At which biaxial strain in its plane does ZrPtTe2Se2 (single layer) reach a film height of 3.37 Å, to within 0.01 Å? This is settled by PBEsol calculations run in VASP 6.6.1. Available settings for the runs: -1.5, 0, +1.5 and +3 %, and no others.

Run 1, at 0 %, comes out at 3.48 Å. Above target so far. To find out which way to go, the next run is at +1.5 % and gives 3.43 Å. The target should fall at about +3.3 %, going by a straight line through the last two runs. +3 % is the nearest available choice and gives 3.37 Å. That is within tolerance, so the search stops here.